Which biaxial strain in the (11-20) plane brings the strain normal to the plane of SiC (P6_3mc) to 0.917 %, within 0.090 %? EDIP calculations in LAMMPS are made at several settings to find out. The available settings are limited to -1.6, -0.8, +0.8 and +1.6 %.

The search starts at −0.8 %, which gives 0.446 %.

It is known that a crystal that is stretched in a plane usually gets thinner across it. The value so far being too low, −1.6 % was chosen next and gave 0.916 %.

The target of 0.917 % is met within the tolerance, and the search is complete.